For AlRu (CsCl type), the share of Ru replaced by Pt giving a volume per atom of 14.45 Å³ (within 0.05 Å³) is determined by a series of LAK runs in VASP. No settings other than 0, 37.5, 62.5, 87.5 and 100 % were considered in the runs.

The first calculation, at 37.5 %, results in 13.74 Å³. The value is too low. Since one run does not show which way to go, a second run is made at 62.5 %, giving 14.04 Å³.

Linear estimation from the last two results gives about 97 %. At 100 %, the nearest setting available, 14.63 Å³ is obtained. A linear estimate from the last two runs places the target at about 89 %, so the nearest available setting, 87.5 %, is used. It gives 14.44 Å³. The target is thus met within the tolerance after four runs.